Band gap of ZrHf3O8 (I-42m) as a function of share of Hf replaced by Ti

At which share of Hf replaced by Ti does the band gap of ZrHf3O8 (I-42m) reach 3.13 eV, within 0.07 eV? This is determined by calculations with PBE in VASP 6.6.1. No settings other than 0, 33.3, 66.7 and 100 % were considered in the calculations.

The value obtained in the first run, at 100 %, is 2.51 eV. A value that was too low was obtained in the first run, which used one of the two extreme settings. The remaining candidates all lay on one side, and 66.7 % was taken next. The result was 3.14 eV. The target 3.13 eV is thereby reached within the tolerance, and no further runs were made. By interpolation between the runs, a value of exactly 3.13 eV corresponds to about 67.2 %.